Which of 9 crystals that contain selenium has a volume per atom of 23.00 Å³, within 0.40 Å³? Calculations in MACE with MACE-MPA-0 answer this, one candidate after another. The following table gives one known value per candidate, the mean atomic mass.

```
candidate	structure	mean atomic mass (u)
Li8Se3S	Pm-3m	27.0
Hg2SeS	Cm	128.1
ZnIn2Se4	I-4	87.3
InGeSbSe4	I-4m2	89.3
AlGaCu2Se4	I-4	67.5
Ta4InTe4Se4	F-43m	128.1
TaInSe4	Cmmm	101.9
Zn4Cd2TeSe2S3	Cm	72.3
NbPdSe	P2_13	92.8
```

Among crystals that contain selenium, a higher mean atomic mass mostly goes with a larger volume per atom. Earlier results show this. We use it to choose the next candidate.

TaInSe4 is the first candidate. It gives a volume per atom of 26.45 Å³. The value is too high. We therefore choose a crystal with a lower mean atomic mass. That crystal is AlGaCu2Se4, with 67.5 u. It gives 22.46 Å³. A linear estimate from the last two results points to a mean atomic mass of about 72.2 u. The closest remaining candidate is Zn4Cd2TeSe2S3, with 72.3 u. Its result is 24.75 Å³. This search did not find a suitable crystal. For the target of 23.00 Å³, the wanted mean atomic mass should lie between 67.5 u and 72.3 u. This range follows from the results so far and from the rule used in the search. No candidate still to be tried falls in it. The closest result in three runs was 22.46 Å³, found for AlGaCu2Se4.